I tried to determine the share of O replaced by S at which PbO (single layer) reaches a mean nearest-neighbour distance of 2.403 Å, allowing a deviation of 0.020 Å. All runs were done with SevenNet-l3i5 in SevenNet. Runs were possible only at 0, 25, 50, 75 and 100 %, so I had to choose from these values.

I started at 0 % and got 2.355 Å. I began with the extreme setting, but the value it gave was too low. All remaining settings lay on one side of it. With 25 % I obtained 2.395 Å. Since this lies within the tolerance, I took it as the final result and stopped.